The target is a work function of 4.982 eV, with a tolerance of 0.040 eV, and the candidates are 11 films that contain silicon. Their work function is calculated individually with LDA in VASP.

The following table lists the candidates together with their mean nearest-neighbour distance, taken from earlier calculations.

\begin{tabular}{lrrr}
\hline
candidate & crystal structure & film & mean nearest-neighbour distance (Å) \\
\hline
Co2NiSi6(110) & Immm & 6.1 Å & 2.26 \\
PdPtSi2(100) & Pmn2\_1 & 5.3 Å & 2.37 \\
MoSiGe(110) & I4mm & 11.4 Å & 2.55 \\
TiSi(100) & Pnma & 12.8 Å & 2.43 \\
NiPdSiGe(010) & Pmc2\_1 & 11.8 Å & 2.33 \\
MoSi2(0001) & P6\_222 & 13.1 Å & 2.49 \\
Ru5Si3(100) & Pbam & 5.2 Å & 2.40 \\
W3Mo3Si2Ge4(10-10) & – & 8 Å, Si at the surface & 2.48 \\
CoPt2IrSi4(100) & – & 7 Å, Co at the surface & 2.26 \\
NiPt2IrSi4(100) & – & 7 Å, Ni at the surface & 2.29 \\
TiSiGe(010) & Fdd2 & 8.6 Å & 2.54 \\
\hline
\end{tabular}

For films that contain silicon, previous calculations indicate that the work function is mostly smaller where the mean nearest-neighbour distance is larger. The candidates are selected on this basis.

For NiPdSiGe(010), the first candidate, the calculation gives 4.626 eV. Too low a result calls for a smaller mean nearest-neighbour distance. The candidate Co2NiSi6(110), at 2.26 Å, gives 5.213 eV. Joining the two most recent results by a straight line indicates a mean nearest-neighbour distance of about 2.29 Å. Among those left, NiPt2IrSi4(100) (2.29 Å) lies nearest and gives 4.965 eV. This is the crystal that was looked for, and the search stops here.